## Matching a required Young's modulus within crystals that contain indium

I am looking for a crystal among 10 crystals that contain indium whose Young's modulus is 107.9 GPa, give or take 9.0 GPa. Each candidate is calculated separately with PET-MAD-S 1.6 in UPET. The table below lists the formation energy of each candidate from earlier calculations.

```
candidate	formation energy (eV/atom)
InB3Sb4 (P-43m)	0.444
Al3InAs2N2 (Pm)	-0.549
InCu6Bi (Pmm2)	0.102
AlGaIn4Sb2As4 (P3m1)	-0.347
YScAlInN4 (Pm)	-1.278
GaIn3Sb4 (R3m)	-0.224
In5Sb4As (Imm2)	-0.256
Sc4InN5 (I4/m)	-1.761
ScAlIn4As4N2 (P3m1)	-0.374
AlGaInP3 (Imm2)	-0.525
```

Earlier results for crystals that contain indium show that those with a higher formation energy mostly have a lower Young's modulus. This relation guides the choice among the candidates. The first calculation, for GaIn3Sb4, gives a Young's modulus of 58.8 GPa. Since the result is below the target, I picked a crystal with a lower formation energy: Al3InAs2N2, at -0.549 eV/atom. It gives 124.5 GPa. A straight line through the last two points gives a target formation energy of roughly -0.467 eV/atom. Among those left, AlGaInP3 is closest at -0.525 eV/atom, and its result is 104.8 GPa. That is within tolerance of the target, so this is the crystal the search was for.